## Matching a target density within crystals of space group Pnnm

From 12 crystals of space group Pnnm, find one with a density of 2.46 g/cm³, to within 0.20 g/cm³. Candidates are calculated singly with PBEsol in VASP. The mean atomic mass of each candidate is already known:

```
candidate,mean atomic mass (u)
CuAuSn2,124.48
Ca3In2As4,72.17
FeAs2,68.56
NaO2,18.33
FeTe2,103.68
CrSb2,98.51
PdBi2,174.79
PtSn2,144.17
RuSb2,114.86
Ba2CoSe2Cl2O6,50.65
Mo2C,67.97
Nb2C,65.94
```

For crystals of space group Pnnm, earlier results suggest that a higher mean atomic mass mostly comes with a higher density. The candidates are picked with this in mind. The search begins with RuSb2, which gives 9.08 g/cm³. Above the target: a lower mean atomic mass is needed, and NaO2, at 18.33 u, gives 2.48 g/cm³. Match found. The search is complete after two runs.